For SiO2 (P3_121), the share of Si replaced by C is varied until the formation energy is within 0.100 eV/atom of -2.265 eV/atom. All runs use MACE-MPA-0+D3(BJ) in MACE. The permitted settings are 0, 33.3, 66.7 and 100 %. No other values can be requested.

A first calculation at 100 % gives -0.948 eV/atom.

33.3 % is run second. The first run used an extreme setting and gave too high a value, which leaves only settings on one side. The value for 33.3 % is -2.314 eV/atom.

The result matches -2.265 eV/atom within the tolerance. The search ends after two runs.